The question is at which pressure the density of Na3YBr6 (Fm-3m) comes to 3.31 g/cm³ to within 0.03 g/cm³. It is answered by calculations with r2SCAN in GPAW 26.7.0. The available settings are limited to 0, 2, 4 and 6 GPa, and each run uses one of these.

First setting: 0 GPa. Result: 3.05 g/cm³. The current result is too low. It is known that pressure raises the density, so the search moves to 2 GPa, where the value is 3.32 g/cm³. With this result inside the tolerance, the search is concluded.